The mean nearest-neighbour distance of CuAg2Sn (Pmm2) is to be brought to 2.7812 Å, within 0.0005 Å. The required strain along [001] under uniaxial stress is found by runs with LDA, done in SIESTA. Runs are possible only at -1, -0.5, 0, +0.5 and +1 %.

First, 0 % is tried. It gives 2.7872 Å. −1 % is chosen next. The reason is that the current value is too high and stretching a crystal usually moves its atoms apart. The run at −1 % gives 2.7810 Å. The result is close enough to 2.7812 Å, and the search is complete. For exactly 2.7812 Å, about −0.968 % would be needed. This is found by interpolation between the runs.